For Co2NiRh (Pmm2), the biaxial strain in the (001) plane was sought at which the volume per atom equalled 11.85 Å³ to within 0.02 Å³. The runs used MACE-MPA-0 in MACE. The set of settings at which runs could be made was restricted to -0.75, 0, +0.75 and +1.5 %.

At +0.75 %, the first run gave 12.02 Å³. The current value was too high, and stretching a crystal usually gives it more volume. Accordingly, 0 % was chosen as the next setting. Its run gave 11.91 Å³. Following a straight line through the last two points, the target was expected at about −0.41 %. The next run, at −0.75 %, gave 11.81 Å³. No available setting met the tolerance. Settings −0.75 % and 0 % were neighbours whose results bracketed the target of 11.85 Å³, yet both fell outside the tolerance. The closest result, 11.81 Å³, came from −0.75 %. Linear interpolation between them placed the target at about −0.45 %.

All runs were recorded in the following table in the sequence in which they were made.

```json
[
  {"strain (%)": 0.75, "volume per atom (Å³)": 12.02},
  {"strain (%)": 0, "volume per atom (Å³)": 11.91},
  {"strain (%)": -0.75, "volume per atom (Å³)": 11.81}
]
```